The aim here is to find at which strain along [010] under uniaxial stress the volume per atom of CrMoB8 (C2/m) comes to 7.948 Å³, within 0.009 Å³. I answer this with PBEsol calculations in GPAW 26.7.0. Calculations can be carried out only at the following settings: -1.6, -0.8, 0, +0.8 and +1.6 %.

I began at -0.8 % and obtained 7.811 Å³. The value obtained so far was too low. Since stretching a crystal usually gives it more volume, I chose +0.8 % as the next setting, which gave 7.899 Å³.

A straight line through the last two runs reaches the target at about +1.69 %. The nearest available setting is +1.6 %, which gave 7.942 Å³. This is close enough to 7.948 Å³ to fall within the tolerance, so no further runs were needed.

All runs described above are collected below in the order in which they were made.

| strain (%) | volume per atom (Å³) |
|---|---|
| -0.8 | 7.811 |
| 0.8 | 7.899 |
| 1.6 | 7.942 |